**Picking a crystal from the silicon vacancies in crystals that contain oxygen by its defect formation energy**

Question for this entry: which of the 9 silicon vacancies in crystals that contain oxygen reaches a defect formation energy of 13.4 eV (within 0.1 eV)? Each candidate gets its own MACE-MPA-0+D3(BJ) calculation in MACE.

From earlier calculations I already have the maximum shift of a host atom of each candidate:

```
candidate  crystal structure                                                                 defect  max. shift of a host atom (Å)
Si3GeO8                 Pmmm                             Si vacancy (site 2 of 3), cell of 35 atoms                          0.118
Mg2SiO4               spinel                                           Si vacancy, cell of 55 atoms                          0.199
Th2SiGeO8              I-4m2                                           Si vacancy, cell of 47 atoms                          0.221
SiO2                I4_1/amd                                           Si vacancy, cell of 29 atoms                          0.223
SnSiO4                  Cmmm  Si vacancy, +0.8% biaxial strain in the (001) plane, cell of 23 atoms                          0.316
MgZnSiO4                Imma                                           Si vacancy, cell of 27 atoms                          0.412
HfSiO4                  Cmmm                                           Si vacancy, cell of 23 atoms                          0.447
In2Si2O7                C2/m                                           Si vacancy, cell of 32 atoms                          0.260
Si2CO6                    C2                                           Si vacancy, cell of 35 atoms                          0.386
```

From what I have seen before for silicon vacancies in crystals that contain oxygen, the defect formation energy tends to fall as the maximum shift of a host atom rises. I pick candidates on that basis.

The first candidate is the Si vacancy in Mg2SiO4, and its defect formation energy comes out as 15.8 eV. That is too high, so next is a crystal with a larger maximum shift of a host atom: the Si vacancy in MgZnSiO4, at 0.412 Å. It gives 11.6 eV. The last two results point, along a straight line, to a maximum shift of a host atom near 0.321 Å. I ran the Si vacancy in SnSiO4, whose maximum shift of a host atom is 0.316 Å, and got 13.4 eV. That matches 13.4 eV within tolerance, so I have my crystal.